A target elastic constant C11 among crystals that contain indium

Which of 13 crystals that contain indium has an elastic constant C11 of 163.0 GPa, within 4.0 GPa, is determined by calculating the elastic constant C11 for one candidate at a time with PET-OMat-S in UPET.

The table below lists the volume per atom of each candidate, taken from earlier calculations.

```
candidate	structure	volume per atom (Å³)
In2B2SbAsN2	R3m	16.5
Hf4In2BO	P-3m1	18.2
Ga3InP4	P3m1	22.2
AlIn2Sb3	P-3m1	27.4
In4SbAs3	P3m1	31.4
Y2InN3	P-3m1	14.2
InCu2Sb	P-6m2	19.1
AlGa2In2P5	R3m	23.0
MnInNiAu	F-43m	16.1
AlInPt	half-Heusler	20.1
InPt	CsCl type	18.3
InAgAu2Sb	P3m1	23.2
Al2In3Sb4As	R3m	32.5
```

The choice is guided by earlier results for crystals that contain indium, in which a larger volume per atom mostly came with a lower elastic constant C11.

A value of 138.2 GPa is calculated for the first candidate, AlInPt.

A smaller volume per atom is sought because the last value is too low. The candidate InPt (18.3 Å³) is taken and gives 151.2 GPa.

By linear estimate, the target corresponds to a volume per atom of about 16.7 Å³. The next candidate is therefore In2B2SbAsN2, whose volume per atom is 16.5 Å³. It gives 178.6 GPa.

A straight-line estimate through the last two results gives a volume per atom of about 17.5 Å³. The nearest remaining candidate, Hf4In2BO at 18.2 Å³, yields 160.6 GPa.

This result is close enough to 163.0 GPa, and the crystal is taken as the one sought. In total, four runs were made.